Calculations at the MACE-MPA-0 level in MACE 0.3.16 are used here to find at which strain along [001] under uniaxial stress the density of WGe2 (I4/mmm) equals 11.82 g/cm³, within 0.01 g/cm³. We can run the calculations at -1.5, -0.75, 0, +0.75 and +1.5 %, and at no other settings.

A first run at 0 % comes out at 11.76 g/cm³. At present the value is too low. Physics tells us that stretching a crystal usually lowers its density, so -0.75 % comes next. Its result is 11.82 g/cm³. After two runs, -0.75 % gives 11.82 g/cm³, which is close enough to 11.82 g/cm³.